Reaching a target minimum direct gap in ScAl5N6 (R3) by varying the biaxial strain in the (11-20) plane

The question: at which biaxial strain in the (11-20) plane does the minimum direct gap of ScAl5N6 (R3) reach 4.071 eV, within 0.007 eV? Calculations with PBE in CP2K 2026.2 answer it. The atomic positions and cells had already been relaxed with LDA. Runs are available only at 0, +1, +2 and +3 %.

We begin at 0 %. The result is 4.118 eV. The search starts at the edge of the range of settings. That first value is already too high. So every remaining candidate lies on one side. Next comes +2 %. The result is 4.056 eV. The target lies between the results at 0 % and +2 %. So the next run is at +1 %, between the two. It gives 4.093 eV. The search ends without a match. Settings +1 % and +2 % sit next to each other. Their results enclose 4.071 eV. Neither is close enough. The best run is +2 %, giving 4.056 eV. A linear estimate places the target at about +1.6 %.